**Data on crystals that contain yttrium: selection by band gap**

Which of 9 crystals that contain yttrium has a band gap of 1.426 eV, within 0.060 eV? The band gap is calculated for one candidate at a time, with PBEsol in GPAW. All calculations were performed on structures previously relaxed with r2SCAN.

Known values of the mean atomic mass for the candidates are given in the following table.

```
candidate     structure  mean atomic mass (u)
Y2Ga8Cu          P4/mmm                 72.65
YSc2As3          P4/mmm                 67.26
YNb5VSn6           Cmm2                101.28
Y2O3              P-3m1                 45.16
Y2Si2S7            C2/m                 41.67
BaYCu2O5         P4/mmm                 48.15
YSc2In2N5          I4mm                 47.85
YTi2AgO6          I-42m                 38.85
YPtSb      half-Heusler                135.25
```

A trend known from earlier results for crystals that contain yttrium was used: a higher mean atomic mass mostly goes with a smaller band gap. The first candidate is Y2Si2S7, and its band gap comes out as 1.310 eV. With the result too low, YTi2AgO6 is taken next, as its mean atomic mass of 38.85 u is lower. It gives 1.441 eV. The target of 1.426 eV is matched within the tolerance by this crystal, and the search was closed after two runs.